### A hunt through crystals that contain tantalum for a given formation energy

Among 11 crystals that contain tantalum, we search for one with a formation energy of -0.657 eV/atom, within 0.090 eV/atom, calculating each candidate in turn with SevenNet-0 in SevenNet 0.13.0. We already know the mean atomic mass for all candidates. Here are the values.

| candidate | structure | mean atomic mass (u) |
|---|---|---|
| TaNb3O8 | P2/m | 48.97 |
| YTaO4 | P2_1/c | 55.64 |
| LiTaTe2 | P6_3/mmc | 110.77 |
| Zr3TaGe2C2 | Cmm2 | 77.99 |
| TaMnMoP3 | R3 | 70.79 |
| Ta2Ni | antifluorite | 140.20 |
| Ta2NbAl9 | C2/m | 58.14 |
| HfTaSiC | R3m | 99.88 |
| Li2TaSe2 | P-4m2 | 70.55 |
| Na2TaNbS6 | R3 | 51.22 |
| TaNi3 | P6_3/mmc | 89.26 |

Earlier data on crystals that contain tantalum suggest that the mean atomic mass and the formation energy rise together: a higher mean atomic mass mostly comes with a higher formation energy. The choice of candidates follows this.

The first candidate is TaNi3, and its formation energy comes out at -0.391 eV/atom. To bring the value down, we try Zr3TaGe2C2, with a mean atomic mass of 77.99 u, which is lower. It returns -0.202 eV/atom. Zr3TaGe2C2 goes the wrong way, which shows that the mean atomic mass alone does not decide the outcome. We carry on. To bring the value down, we try TaMnMoP3, with a mean atomic mass of 70.79 u, which is lower. It returns -0.644 eV/atom. The result meets the target of -0.657 eV/atom, so this crystal is the answer.